For AlNiCu2 (F-43m), I look for the pressure at which the Fermi velocity comes to 7.986 ×10⁵ m/s, within 0.008 ×10⁵ m/s, using rVV10 in the unnamed plane-wave code. I can run the calculations at 0, 1.5, 3 and 6 GPa and at no other settings.

My first run is at 0 GPa. It gives 7.908 ×10⁵ m/s. A value below the target came from the very first run, which used an extreme setting. Only the settings on the opposite side are left, and 1.5 GPa is tried next, giving 7.947 ×10⁵ m/s. Drawing a straight line through the last two results, I expect the target near 3.0 GPa. I run the nearest available setting, 3 GPa, and get 7.986 ×10⁵ m/s. That is within the tolerance, and the search stops here.